At which pressure does the lattice parameter a of PbTiO3 (cubic perovskite) come to 3.901 Å, within 0.003 Å? This was determined from MACE-MPA-0+D3(BJ) calculations in MACE. The available settings are limited to 0, 2.5, 5, 7.5 and 10 GPa.

The initial run was done at 0 GPa and yields 3.950 Å.

The value so far is too high. Since pressure usually shortens the lattice parameters, the next run uses 2.5 GPa, which gives 3.932 Å.

From a straight line through the two most recent results, the target should be met near 6.8 GPa. The run was made at 7.5 GPa, the nearest possible setting, giving 3.901 Å.

This falls within the tolerance, so the search is complete after three runs.

For reference, the complete set of runs is given below, in the order in which they were performed.

| pressure (GPa) | a (Å) |
|---|---|
| 0 | 3.950 |
| 2.5 | 3.932 |
| 7.5 | 3.901 |